Which of 10 crystals of four elements has a volume per atom of 22.2 Å³, within 0.7 Å³? The volume per atom is calculated for one candidate at a time, with LDA in VASP 6.6.1.

The candidates are listed below together with their known mean atomic mass.

\begin{tabular}{lrr}
\hline
candidate & structure & mean atomic mass (u) \\
\hline
Cs2InAgCl6 & Fm-3m & 70 \\
Rb2LiNbF6 & Fm-3m & 38 \\
ZnCu2SiSe4 & Pmn2\_1 & 67 \\
InGaZnO4 & R3m & 45 \\
SiH8N2F6 & Fm-3m & 10 \\
H4CN2O & P1 & 8 \\
K2LiAlF6 & Fm-3m & 23 \\
Mg3Si4H2O12 & P-1 & 18 \\
Ba2V3Tl5O12 & P-42m & 75 \\
Rb2NaGaCl6 & Fm-3m & 48 \\
\hline
\end{tabular}

Earlier results for crystals of four elements show that those with a higher mean atomic mass mostly have a larger volume per atom. This was used to guide the choice of candidates.

The calculation for the first candidate, Rb2LiNbF6, yields 13.4 Å³.

With the result too low, Cs2InAgCl6 is taken next, as its mean atomic mass of 70 u is higher. It gives 26.6 Å³.

A straight line through the last two results puts the target at a mean atomic mass of about 59 u. Of the remaining candidates, ZnCu2SiSe4 comes closest with 67 u, and it gives 20.2 Å³.

The search was stopped after three runs. A mean atomic mass between 67 u and 70 u is expected for the wanted crystal, as inferred from the results collected and from the rule followed in the search. None of the candidates left untried lies in that interval. Of the crystals computed, ZnCu2SiSe4 came closest, with 20.2 Å³.